### Worked exercise: setting the mean nearest-neighbour distance of K2SnO3 (Pnma) through the share of Sn replaced by Si

Task: find the share of Sn replaced by Si that gave K2SnO3 (Pnma) a mean nearest-neighbour distance of 2.1833 Å, to within 0.0100 Å. The calculations were done with SevenNet-0+D3(BJ) in SevenNet. Runs could be carried out only at 0, 25, 50, 75 and 100 %, so the search was restricted to these settings.

We began at 100 % and obtained 2.0452 Å.

With the first run at the end of the available range and its result too low, every remaining candidate lay on one side. We took 50 % next and obtained 2.0917 Å.

That step moved in the right direction but fell short, so we went on to 0 % and obtained 2.2290 Å.

According to a straight line through the two latest points, the target lay near 17 %. A run at 25 %, as close to this as possible, gave 2.1571 Å.

The runs for 0 % and 25 %, neighbours among the available settings, lay on either side of 2.1833 Å. Both were outside the tolerance, so no setting was found. The nearer result was 2.1571 Å for 25 %. Along a straight line between the two results, the target would have been reached at about 16 %.